The task is to tune the biaxial strain in the (001) plane for Zr2SO3 (Pmm2) until its in-plane stress is -2.3 GPa, give or take 0.4 GPa. Each run is a PBE calculation in VASP 6.6.1. Only -2, -1, +1 and +2 % can be used as settings.

We start at +1 %. The result is 2.0 GPa.

The value so far is too high. Since more stretching needs more tensile stress, the next setting is -1 %. It gives -2.0 GPa. Close enough. The search stops after two runs.